# Data on Ga3As2P (P3m1): band gap versus strain along [1-100] under uniaxial stress

The aim here is to find the strain along [1-100] under uniaxial stress at which the band gap of Ga3As2P (P3m1) reaches 0.619 eV within 0.003 eV, using LDA calculations in GPAW. The crystal structures used here had been relaxed beforehand with PBEsol. Runs are available at -3, -2, -1 and 0 % and at no other settings, which means the setting in question can only be one of these.

The search begins at 0 %, where the result is 0.628 eV. With the first run placed at an extreme setting and its result too high, the remaining choices all lay on one side of it. The search therefore continued with -2 %, and the result there was 0.600 eV. From a straight line through the last two runs, the target should be reached at about -0.6 %. The next run is therefore made at -1 %, the nearest setting available, and gives 0.620 eV. This lies within the tolerance, so the search ends here after three runs.